Which biaxial strain in the (010) plane gives FeP (Pnma) a mean nearest-neighbour distance of 2.2123 Å, within 0.0020 Å? To find out, we ran PBEsol calculations in VASP 6.6.1 at several settings. The calculations are restricted to the following settings: 0, +1, +2 and +3 %.

We begin at 0 %, which yields 2.2074 Å. Because stretching a crystal usually moves its atoms apart, a result that is too low tells us which side of the range to try next. We therefore choose +1 % and obtain 2.2194 Å. The search ends without a setting inside the tolerance. The target of 2.2123 Å falls between the results for 0 % and +1 %, which are adjacent among the available settings, yet both miss it. 0 % comes closest, with 2.2074 Å. Interpolating linearly between the two gives an estimate of about +0.4 %.